Which of 9 crystals of space group P-3m1 has an effective hole mass of 1.07 mₑ, within 0.04 mₑ? We calculate the effective hole mass for one candidate at a time with PBE in VASP 6.6.1. The following table lists the minimum direct gap for each candidate, taken from earlier calculations.

| candidate | minimum direct gap (eV) |
|---|---|
| CsAg3O2 | 1.48 |
| CaZn2As2 | 0.37 |
| CaZn2P2 | 0.99 |
| Zr2TiO6 | 2.01 |
| AlGa2InO6 | 2.02 |
| CaZn2N2 | 0.63 |
| La2YSc3O9 | 2.71 |
| NaAu3O2 | 1.53 |
| Mg2ZnO3 | 2.98 |

Among crystals of space group P-3m1, a larger minimum direct gap mostly goes with a larger effective hole mass, according to earlier results. The search uses this to choose among the candidates.

The search begins with CaZn2P2. Its effective hole mass comes out at 0.22 mₑ.

To bring the result up toward the target, we choose a larger minimum direct gap: La2YSc3O9 with 2.71 eV, giving 1.10 mₑ.

That identifies the crystal in question, which ends the search after two runs.